This search looked for the biaxial strain in the (11-20) plane at which AlGaIn2O6 (R3) had a minimum direct gap of 2.190 eV, within 0.007 eV. All runs used PBEsol in Quantum ESPRESSO 7.5. Calculations were possible only at -0.75, 0, +0.75 and +1.5 %, so the search was restricted to these settings.

At 0 %, the first calculation gave 2.171 eV.

This came out too low, but one run alone did not show the direction, so a second run followed at +1.5 %, giving 2.039 eV.

Since the last step had moved away from the target, the next run was at -0.75 %, on the opposite side. The result was 2.207 eV.

We found no available setting that gave 2.190 eV within the tolerance. The target fell between the results of the adjacent settings -0.75 % and 0 %, with -0.75 % the closer at 2.207 eV. A linear estimate put the crossing near -0.40 %.